To find the biaxial strain in the (001) plane that brings the maximum zone-centre phonon frequency without LO shift of CuCl2 (C2/m) to 301.20 cm⁻¹, within a tolerance of 0.60 cm⁻¹, a sequence of PBE+D3(BJ) calculations was run with VASP. In practice this question can only be addressed at -3, -2, -1 and 0 %, since these are the only settings at which runs are possible.

The search begins at 0 %, where the result is 293.28 cm⁻¹.

A value that is too low at the very end of the range leaves only the settings on one side to be tried, and the search accordingly moved to -2 %, where the result was 301.07 cm⁻¹.

As this result falls within the tolerance around the target of 301.20 cm⁻¹, the search stopped at this point.